The aim was to identify, among 13 crystals that contain germanium, a crystal whose volume per atom equals 18.61 Å³ to within 0.60 Å³. Calculations at the PBEsol level were run with VASP for one candidate at a time.

The mean atomic mass, already known for each candidate, is listed in the following table.

| candidate | structure | mean atomic mass (u) |
|---|---|---|
| Ge11Pb | P3m1 | 83.8 |
| SiGe | C2/c | 50.4 |
| Sc2ZnGeO6 | P4/mmm | 32.4 |
| Si4GeSnN8 | P1 | 29.7 |
| BaNi2Ge2 | I4/mmm | 80.0 |
| Ge3PbSe4 | Pm-3m | 92.6 |
| WGeTe8 | P422 | 127.7 |
| CaGeCO | R3m | 35.2 |
| GePbSeS | R3m | 97.7 |
| V2SiGe | Pmmm | 50.6 |
| V2Ge2Te5 | P-3m1 | 98.3 |
| Si2Ge3SnN8 | Pm | 36.1 |
| NiPt3Si3Ge | Pm | 100.1 |

Among crystals that contain germanium, a higher mean atomic mass has mostly been found together with a larger volume per atom in earlier results. The choice of the next candidate is guided by this.

The first candidate was Sc2ZnGeO6, for which a volume per atom of 10.51 Å³ was obtained.

The value falls short of the target. Accordingly, BaNi2Ge2, whose mean atomic mass is higher at 80.0 u, was calculated next and yielded 19.62 Å³.

A result above the target was obtained, so V2SiGe was selected, having a lower mean atomic mass of 50.6 u. The calculation gave 13.30 Å³.

The search was stopped after three runs. As follows from the results collected and the rule applied, the wanted crystal should have a mean atomic mass between 50.6 u and 80.0 u. No candidate in this interval remains to be tried. Of the values obtained, 19.62 Å³ for BaNi2Ge2 came closest to 18.61 Å³.